Among 12 crystals of space group C222, the task is to identify a crystal whose formation energy equals -2.673 eV/atom within 0.100 eV/atom. Each candidate in turn is calculated with vdW-DF-C09 in SIESTA. For each candidate, the mean nearest-neighbour distance is already known from earlier calculations. These values are listed below.

```
candidate	mean nearest-neighbour distance (Å)
Ga6SbAsP4	2.421
Al4Cu2AsPSe4	2.409
In6SbAsP4	2.607
In8AuPd	2.792
AuPdBi8	2.938
ZrGe2SnO8	1.952
Zr2GeO6	1.844
AuPdSn8	2.819
Zn3Te2Se	2.522
Al6SbAsP4	2.428
Hf2GeO6	1.836
Ti2GeO6	1.780
```

Earlier results for crystals of space group C222 indicate that a larger mean nearest-neighbour distance mostly goes together with a higher formation energy. The choice of candidates was based on this.

The search begins with In8AuPd, for which the calculation gives -0.129 eV/atom. The value exceeds the target, and the search therefore moves to a smaller mean nearest-neighbour distance. For Zr2GeO6, with a mean nearest-neighbour distance of 1.844 Å, the result is -2.726 eV/atom. The result agrees with the target of -2.673 eV/atom within the tolerance, and the search among the crystals ends here.